### The pressure at which CoNi6Pd (R-3m) attains a specified volume per atom

For CoNi6Pd (R-3m), the question is which pressure yields a volume per atom of 11.063 Å³, within 0.040 Å³. The answer is sought through PBEsol calculations performed with VASP 6.6.1. Results can be obtained at 0, 5, 10 and 20 GPa. Intermediate or additional settings are not available.

At 20 GPa, the initial calculation yields 10.250 Å³.

At this stage the result is too low. It is known that pressure lowers the volume per atom. The search therefore moves to 5 GPa, where the value is 10.832 Å³.

From the last two runs, a linear estimate puts the target at approximately -1.0 GPa. The nearest setting that can be used is 0 GPa, which gives 11.073 Å³.

This meets the target within the tolerance. The search concludes after three runs.

All runs are summarised in the following table in chronological order.

```
pressure (GPa)	volume per atom (Å³)
20	10.250
5	10.832
0	11.073
```